To establish the biaxial strain in the (001) plane at which the volume per atom of AlGa5P6 (C222) equaled 20.583 Å³ to within 0.050 Å³, a series of r2SCAN calculations was run in the unnamed code. Only the settings -2.4, -1.2, 0, +1.2 and +2.4 % were available for the calculations.

We started at 0 % and obtained 20.308 Å³.
It is known that stretching a crystal usually gives it more volume. As the current value was too low, +2.4 % was tried next and yielded 20.841 Å³.
A linear estimate from the last two runs placed the target near +1.2 %. The run at +1.2 %, the closest available setting, yielded 20.579 Å³.
The target of 20.583 Å³ was thus met within the tolerance, and no further runs were made.

For reference, the complete set of runs is tabulated below in the order of execution.

```
strain (%)	volume per atom (Å³)
0	20.308
2.4	20.841
1.2	20.579
```